## Determination of the strain along [1-100] under uniaxial stress that gives PtSnSe2S2 (P3m1) a specified mean nearest-neighbour distance

At which strain along [1-100] under uniaxial stress does the mean nearest-neighbour distance of PtSnSe2S2 (P3m1) come to 2.5289 Å, within 0.0006 Å? Calculations with PBE+D3(BJ), performed in VASP, are used to answer this. Only the following settings can be evaluated: -1.2, 0, +1.2 and +2.4 %.

A first calculation at 0 % yields 2.5409 Å.

At this stage the result is too high. It is known that stretching a crystal usually moves its atoms apart. The search therefore moves to −1.2 %, where the value is 2.5293 Å. The result is close enough to the target, and the search stops after two runs.